At which strain along [0001] under uniaxial stress does the uniaxial stress of WO3 (P6/mmm) reach −4.8 GPa, within 0.9 GPa? Calculations with PBEsol in VASP 6.6.1 answer this. Only the settings -1.6, -0.8, +0.8 and +1.6 % are available for runs.

A first run at −1.6 % gives −10.2 GPa. The current result is too low. Because more stretching needs more tensile stress, the search turned to +0.8 %, which gave 4.5 GPa.

The last two runs define a straight line. It meets the target near −0.72 %. The nearest setting we can use is −0.8 %, which gives −4.9 GPa. The value falls within the tolerance. The search took three runs in all.

Each run is listed in the table below, in sequence.

```
strain (%)  uniaxial stress (GPa)
−1.6                        −10.2
0.8                           4.5
−0.8                         −4.9
```